Finding the strain along [11-20] under uniaxial stress that gives Te (P3_221) the wanted density

At which strain along [11-20] under uniaxial stress does Te (P3_221) have a density of 6.629 g/cm³? We accept a deviation of 0.005 g/cm³. The calculations use WC in SIESTA. Only the settings -1.6, -0.8, 0, +0.8 and +1.6 % can be used for the runs.

First we calculate at 0 %. This gives 6.657 g/cm³. The value so far is too high. Since stretching a crystal usually lowers its density, we move to +0.8 %. It gives 6.639 g/cm³. A linear estimate from the last two runs gives about +1.24 %. The nearest setting available is +1.6 %. There we get 6.616 g/cm³. The search ends without a match. The results for +0.8 % and +1.6 % enclose 6.629 g/cm³, but both miss the tolerance. We report +0.8 %, which gives 6.639 g/cm³. A straight line between the two points gives roughly +1.15 %.